The goal is to find the strain along [0001] under uniaxial stress at which the uniaxial stress for MoN (P6_3mc) comes to -10.60 GPa, within 2.00 GPa. I ran PBEsol calculations in Quantum ESPRESSO 7.5 at several settings. Keep in mind that runs are only possible at -3, -1.5, +1.5 and +3 %, so the answer has to be one of those settings.

Starting at +1.5 %, the result is 9.44 GPa. As the value is too high and more stretching needs more tensile stress, the search shifts to -3 %. That run gave -18.79 GPa. A straight line through the last two runs hits the target at about -1.7 %. The nearest setting available is -1.5 %, which gives -9.81 GPa. That's within the tolerance, so the search is done.